Goal: among 10 crystals with the spinel structure, find one whose lattice parameter a is 8.53 Å within 0.02 Å. Method: MACE-MPA-0 calculations in MACE, one candidate after another. Below, the candidates are listed together with their mean atomic mass, which is known beforehand.

| candidate | mean atomic mass (u) |
|---|---|
| GeFe2O4 | 35 |
| Mg2GeO4 | 26 |
| Ti2CoO4 | 31 |
| Zn2SnO4 | 45 |
| MgRh2O4 | 42 |
| AlNi2O4 | 30 |
| Mg2SnO4 | 33 |
| Co2CuS4 | 44 |
| LiTi2O4 | 24 |
| CdRh2O4 | 55 |

Earlier results for crystals with the spinel structure show that those with a higher mean atomic mass mostly have a larger lattice parameter a. This rule guides the choice of the next candidate. The first candidate is GeFe2O4. Its lattice parameter a comes out as 8.58 Å. The value exceeds the target, so a crystal with a lower mean atomic mass comes next. For Ti2CoO4, with 31 u, the result is 8.52 Å. This matches the target of 8.53 Å within the tolerance, so this crystal is the one we are looking for.